Density of Al (fcc) as a function of share of Al replaced by In

The question is: what share of Al replaced by In brings the density of Al (fcc) to 6.772 g/cm³, to within 0.200 g/cm³? The calculations use LDA in Quantum ESPRESSO 7.5. For this question, the set of allowed settings is fixed: 0, 25, 50 and 75 %.

Run 1 is at 25 % and gives 4.469 g/cm³. The result is too low, and one point does not give a direction. A second run at 50 % gives 5.728 g/cm³.

The linear estimate from the last two runs is about 71 %. At 75 %, the nearest available setting, the result is 6.784 g/cm³. This is within the tolerance, so the search ends.